In this exercise, the pressure is varied until the effective hole mass of RbK2BiCl6 (Fm-3m) lies within 0.020 mₑ of 1.013 mₑ. The effective hole mass is calculated with PBEsol in GPAW. You may choose from 0, 1.5, 3 and 4.5 GPa, and no other settings are possible.

We start at 3 GPa and obtain 0.699 mₑ. At this point the result is too low, but one run cannot show the direction. A second run at 0 GPa yields 1.007 mₑ. The target of 1.013 mₑ is now met within the tolerance, and the search is complete.